# AgPt (WC type): the strain along [0001] under uniaxial stress that gives a chosen mean nearest-neighbour distance

This section asks which strain along [0001] under uniaxial stress gives AgPt (WC type) a mean nearest-neighbour distance of 2.7522 Å, within 0.0007 Å, and answers it with PBEsol calculations in Quantum ESPRESSO. Calculations can be done at 0, +0.75, +1.5 and +2.25 % and at no other setting.

The first run, at 0 %, gives 2.7574 Å. A value that is too high at the outermost setting leaves a single direction open. The search therefore continues with +1.5 % and obtains 2.7475 Å. By a linear estimate from the last two runs, the target lies at about +0.79 %. The next run is at +0.75 %, the nearest available setting, and gives 2.7522 Å. This is within the tolerance, and the search ends.